The question is which share of N replaced by S gives WMoN2 (Pmm2) a lattice parameter b of 2.94 Å, allowing a deviation of 0.01 Å. I answer it with UPET, at the PET-OMat-S level. Calculations can be done at 0, 6.25, 12.5 and 25 % and at no other settings.

I start at 6.25 % and obtain 2.91 Å. Too low. To find the direction I need a second point, and at 25 % I obtain 3.00 Å.

Drawing a straight line through the two latest results, I expect the target at roughly 12.5 %. The nearest setting I can use is 12.5 %. It gives 2.94 Å. This is within the tolerance, so I stop here.